To see where the minimum direct gap of Zn2CdO3 (P3m1) comes to 1.17 eV within 0.02 eV, I varied the thickness of a film with (11-20) faces and calculated each case with PBE in GPAW 26.7.0. I can't choose the setting freely. The runs can be done at 5.1, 6.7, 8.4 and 10.1 Å and at no other values.

My first run, at 8.4 Å, gave 0.88 eV.

That is too low, and from one run I couldn't tell which way to go, so I tried 10.1 Å next. It gave 0.79 eV.

This made things worse, so I went the other way, to 5.1 Å, and found 1.18 eV.

This is close enough to 1.17 eV, and the search ended with that run.